The share of S replaced by Se at which the formation energy of SiS2 (single layer) reaches -0.55 eV/atom, within 0.01 eV/atom, is determined from PBE calculations performed with the unnamed plane-wave code. The accessible settings were limited to 0, 12.5, 50, 75 and 100 %, and no intermediate values were considered.

The first run, at 75 %, gives -0.50 eV/atom.

Being too high, this value is followed by a second run at 12.5 %, which is needed to determine the direction of change and gives -0.64 eV/atom.

Linear estimation based on the last two runs gives a setting of about 53 %. The run at 50 %, the closest available, results in -0.55 eV/atom.

This satisfies the target of -0.55 eV/atom: at 50 %, a value of -0.55 eV/atom is obtained after three runs.